This section searches 12 crystals of four elements for a crystal with a maximum zone-centre phonon frequency without LO shift of 794.55 cm⁻¹, to within 40.00 cm⁻¹. Each candidate in turn is calculated in SevenNet 0.13.0 with SevenNet-0. Values of the volume per atom, known from earlier calculations, are available for all candidates and are gathered below.

| candidate | volume per atom (Å³) |
|---|---|
| HgPb5Se2S4 (P-6m2) | 34.017 |
| MgCu2SiO4 (P-3m1) | 10.889 |
| ZnBeHg2Te4 (Pmm2) | 30.892 |
| AlGaSbP (Pmm2) | 24.865 |
| Mn6InSnC2 (P4/mmm) | 12.038 |
| Cd2Hg2Te3Se (Pmm2) | 35.132 |
| Al2NiCuPt (P3m1) | 14.830 |
| Hf2TiP2O (I4/mmm) | 16.048 |
| Ca2PH3O6 (P-62m) | 10.848 |
| Sr3Zr2TiO9 (Cmmm) | 14.011 |
| HfTi2Sn3O9 (P4mm) | 13.933 |
| GaInBN3 (I4mm) | 10.383 |

In the search that follows, one guide is the trend seen earlier for crystals of four elements: where the volume per atom is larger, the maximum zone-centre phonon frequency without LO shift is mostly lower.

The search starts with ZnBeHg2Te4. Its maximum zone-centre phonon frequency without LO shift is 407.41 cm⁻¹. The result lies below the target. The next candidate therefore has a smaller volume per atom, namely AlGaSbP at 24.865 Å³, and gives 369.75 cm⁻¹. Here the rule of thumb fails, as the value for AlGaSbP has moved away from the target. Other factors besides the volume per atom must play a part, and further candidates are needed. With the last value too low, Hf2TiP2O is taken next, as its volume per atom (16.048 Å³) is smaller. The calculation yields 536.77 cm⁻¹. Being too low, the value points to a smaller volume per atom. Accordingly, HfTi2Sn3O9 (13.933 Å³) is calculated next, giving 877.31 cm⁻¹. According to a straight line through the two most recent results, the target corresponds to a volume per atom of about 14.447 Å³. Of the crystals not yet calculated, Al2NiCuPt, with 14.830 Å³, lies nearest, and it gives 330.03 cm⁻¹. Since the value falls short of the target, the search moves to Sr3Zr2TiO9, whose volume per atom of 14.011 Å³ is smaller. Its result is 810.16 cm⁻¹. The crystal sought is therefore this one, found within the tolerance of the target after six runs.